# Determination of the pressure that yields a target volume per atom in Cs2BrCl6F (Fm-3m)

This section determines the pressure at which the volume per atom of Cs2BrCl6F (Fm-3m) equals 21.0 Å³ to within 0.3 Å³, using PBEsol calculations in the unnamed code. Runs can be performed at -2, -1, 0, 0.3, 0.7, 1.5, 3, 5, 7.5 and 10 GPa and at no other settings.

A first calculation at 0 GPa gives 26.0 Å³. The current value is too high. It is known that pressure lowers the volume per atom. The search therefore moves to 1.5 GPa, which yields 24.7 Å³. A linear estimate from the last two runs gives about 5.77 GPa. Since 5 GPa is the nearest available setting, it is used next, yielding 22.8 Å³.

The straight line through the two most recent results meets the target at roughly 8.32 GPa. At 7.5 GPa, the nearest setting that can be used, the calculation gives 21.8 Å³. Linear estimation from the last two results places the target near 9.50 GPa. The closest setting available is 10 GPa, where the value is 21.1 Å³. Since this is within the tolerance, the search terminates here, having required five runs.